I tried to identify which of 11 crystals of space group P-43m that contain nitrogen has a formation energy matching -0.871 eV/atom within 0.040 eV/atom. For this I ran PBEsol calculations in SIESTA, one candidate at a time. Earlier calculations give the volume per atom for every candidate. I list them below.

| candidate | volume per atom (Å³) |
|---|---|
| B4P3N | 10.2 |
| Ga4Sb3N | 23.8 |
| Al4Sb3N | 23.2 |
| YGa3N4 | 13.0 |
| B4PN3 | 7.3 |
| In4Sb3N | 29.4 |
| Zn3GaN4 | 11.6 |
| ZnGa3N4 | 11.6 |
| Ga3AlN4 | 11.2 |
| Ga3InN4 | 12.5 |
| Ga3SbN4 | 13.4 |

I chose the next candidate based on earlier results for crystals of space group P-43m that contain nitrogen, where a larger volume per atom usually comes with a higher formation energy.

The search started with ZnGa3N4, whose formation energy turned out to be -0.505 eV/atom. This was too high, so I chose a crystal with a smaller volume per atom next: B4P3N, whose volume per atom is 10.2 Å³. It gave -0.414 eV/atom. The result of B4P3N went against the trend I had assumed, which means the volume per atom does not explain everything. I continued with the remaining candidates. Since the result was above the target, I moved to a smaller volume per atom and tried B4PN3 (7.3 Å³), which gave -0.862 eV/atom. This crystal is the one I was looking for, so the search ended there.